Runs with PBEsol in GPAW determine the shear strain between [110] and [001] at which HgTe (zinc blende) has a mean nearest-neighbour distance of 2.8170 Å, within 0.0004 Å. Only the settings 0, +1.5, +3 and +4.5 % are available for this search.

The first run, at 0 %, gives 2.8191 Å.

The first result, from a setting at the end of the range, lies above the target. The remaining settings all lie on one side, and the search picks +3 % from them. This run returns 2.8140 Å.

A linear estimate from the last two runs puts the target near +1.2 %. The run at +1.5 %, the closest setting available, gives 2.8169 Å.

With this result inside the tolerance, the search concludes after three runs.